What we set out to find was the biaxial strain in the (100) plane that brought the density of FeCo2Ni4Au (Pmm2) to 10.609 g/cm³ within 0.010 g/cm³, using EAM calculations in LAMMPS 22 Jul 2025. Only the settings -2, -1, 0, +1 and +2 % are admissible for the calculations.

At 0 %, the starting point, the calculation gave 10.677 g/cm³. At this point the value was too high. We knew that stretching a crystal usually lowers its density, so we moved to +1 %, which gave 10.609 g/cm³. With 10.609 g/cm³ at +1 %, the target was met. That took two runs in total.